### Crystals of space group I4/mmm: looking for a chosen volume per atom

Using MACE-MPA-0 in MACE 0.3.16, we go through 10 crystals of space group I4/mmm one by one, looking for a volume per atom of 11.922 Å³ within 0.900 Å³.

The mean atomic mass of each candidate is known beforehand and is shown below.

| candidate | mean atomic mass (u) |
|---|---|
| Al3Fe2 | 38.5 |
| BaSr2Hf4PbO12 | 71.3 |
| Ba8Sb4H2O | 106.9 |
| La4InTe3 | 131.7 |
| BaNi2As2 | 80.9 |
| LaRu2Ge2 | 97.3 |
| NbAl5Pt2 | 77.2 |
| YRh2Ge2 | 88.0 |
| Li2La2Si3O10 | 31.5 |
| Y2InTl5 | 164.3 |

To pick the next candidate, it helps that in earlier results for crystals of space group I4/mmm, those with a higher mean atomic mass mostly had a larger volume per atom.

1. The first candidate is Y2InTl5, and its volume per atom comes out as 26.944 Å³.
2. The result is too high, so the next mean atomic mass should be lower. LaRu2Ge2 has 97.3 u. It gives 19.302 Å³.
3. From a straight line through the last two results, the target lies at a mean atomic mass of about 32.6 u. The best match left is Li2La2Si3O10, with 31.5 u, and it gives 10.686 Å³.
4. A straight line through the last two results puts the target at a mean atomic mass of about 40.9 u. Of the candidates left, Al3Fe2 comes nearest (38.5 u), and it gives 12.193 Å³.

That matches the target of 11.922 Å³, and the search ends after four runs.